# The biaxial strain in the (001) plane at which Mn4Al5Co (P4/mmm) reaches a target refractive index at 193 nm

The question here is which biaxial strain in the (001) plane sets the refractive index at 193 nm of Mn4Al5Co (P4/mmm) to 2.30, within 0.01, and we answer it with PBEsol calculations in VASP. Calculations are possible at -0.5, 0, +0.5 and +1 % and at no intermediate or further settings.

Our first run uses 0 % and returns 2.26. To find the direction from a value that is too low, we add a run at +0.5 %, which yields 2.30. The result meets the target within the tolerance, and the search stops after two runs.